## Crystals of two elements selected by minimum direct gap

Calculations with PBEsol in ABINIT 10.8.3, carried out for one candidate at a time, are used to find which of 12 crystals of two elements has a minimum direct gap of 1.9 eV within 0.1 eV. A relaxation with PBE preceded these calculations and supplied the crystal structures. Already known for all candidates is the mean atomic mass, shown in the table below.

| candidate | structure | mean atomic mass (u) |
|---|---|---|
| SnO2 | P3_221 | 50 |
| MgO | P6_3mc | 20 |
| Si3N4 | I-43d | 20 |
| SiC | wurtzite | 20 |
| MgO | Pm-3n | 20 |
| GaP | zinc blende | 50 |
| ZnS | R3m | 49 |
| GeO2 | rutile | 35 |
| Al2O3 | Pnnm | 20 |
| SiGe | Cm | 50 |
| PbTe | rock salt | 167 |
| InP | zinc blende | 73 |

The choice of candidates rests on a trend seen in earlier results for crystals of two elements, where a higher mean atomic mass mostly comes with a smaller minimum direct gap. SiC is taken first and gives 3.8 eV. This is too high, so a crystal with a higher mean atomic mass is taken next: InP, whose mean atomic mass is 73 u. It gives 0.3 eV. A straight line through the last two results places the target at a mean atomic mass of about 49 u. Of the remaining candidates, ZnS comes closest (49 u) and gives 1.9 eV. The result matches the target of 1.9 eV within the tolerance, so this is the crystal that was looked for.